The aim was to find which of 12 crystals that contain zinc had a volume per atom of 13.2 Å³, within 0.8 Å³. The volume per atom was calculated with PET-OMat-S in UPET for one candidate at a time.

Values of the mean atomic mass, already known for every candidate, are given in the table below.

| candidate | mean atomic mass (u) |
|---|---|
| ScZnGaO4 (R3m) | 35 |
| Zn2Ge2Te3Se (P4/mmm) | 92 |
| ZnNiAuPd (P4/nmm) | 107 |
| MgZn2CdO4 (Pm) | 41 |
| Zn2Cd2Te3Se (P3m1) | 102 |
| Zn2CdTe3 (Cm) | 104 |
| Mg3Zn5O8 (Pm) | 33 |
| ZnFeCo2 (P4/mmm) | 60 |
| MgZnCd6Hg2Se10 (P1) | 98 |
| Zn2TeSe (I-42d) | 84 |
| Lu2Zn17 (R-3m) | 77 |
| Na2Zn2TeC (Pmm2) | 53 |

Earlier results for crystals that contain zinc showed that those with a higher mean atomic mass mostly had a larger volume per atom, and this guided the choice of candidates.

For ScZnGaO4, the first candidate, the calculated volume per atom was 11.7 Å³. The value lay below the target, so the search moved to a higher mean atomic mass. For MgZn2CdO4, with 41 u, the calculation gave 13.4 Å³. This crystal matched the target of 13.2 Å³, and the search ended after two runs.